The candidates are 12 phosphorus-doped crystals that contain sulfur. The goal is a substitution energy of 1.3 eV, within 0.1 eV. Each candidate is calculated separately with r2SCAN+D3(BJ) in VASP 6.6.1.

Earlier calculations give the distance to the site's neighbours for every candidate. They are listed below.

| candidate | crystal structure | defect | mean distance to neighbours (Å) |
|---|---|---|---|
| Mo2Se3S | P3m1 | P-doped, cell of 24 atoms | 2.406 |
| Sn2Se3S | P2/m | P-doped, cell of 24 atoms | 2.590 |
| WSnSeS3 | P3m1 | P-doped, cell of 24 atoms | 2.436 |
| Nb2CS2 | R-3m | P-doped, cell of 35 atoms | 2.510 |
| HfSn2SeS5 | P3m1 | P-doped, cell of 36 atoms | 2.612 |
| TiMoS4 | R3m | P-doped, cell of 24 atoms | 2.405 |
| Ga4TeSe2S | P3m1 | P-doped, cell of 32 atoms | 2.317 |
| PtSnSe2S2 | P3m1 | P-doped, cell of 36 atoms | 2.320 |
| Hf2Se3S | P-3m1 | P-doped, cell of 36 atoms | 2.525 |
| NbMoSe2S2 | P-6m2 | P-doped, cell of 24 atoms | 2.446 |
| GeSnSe3S | P3m1 | P-doped, cell of 24 atoms | 2.432 |
| NbW3Se6S2 | P3m1 | P-doped, cell of 36 atoms | 2.402 |

Earlier results cover phosphorus-doped crystals that contain sulfur. They show that a larger distance to the site's neighbours mostly comes with a higher substitution energy. The workflow uses this to pick candidates.

The search begins with P-doped NbMoSe2S2, which gives a substitution energy of 2.2 eV.

This result is too high. The next candidate therefore has a smaller distance to the site's neighbours. It is P-doped PtSnSe2S2, with a distance to the site's neighbours of 2.320 Å. Its result is 0.8 eV.

This result is too low. The next candidate therefore has a larger distance to the site's neighbours. It is P-doped TiMoS4, with a distance to the site's neighbours of 2.405 Å. Its result is 2.4 eV.

The result lies above the target. The search moves to a smaller distance to the site's neighbours. The next candidate is P-doped NbW3Se6S2, with 2.402 Å. It yields 1.4 eV.

This crystal is the one that was looked for. The search ends here.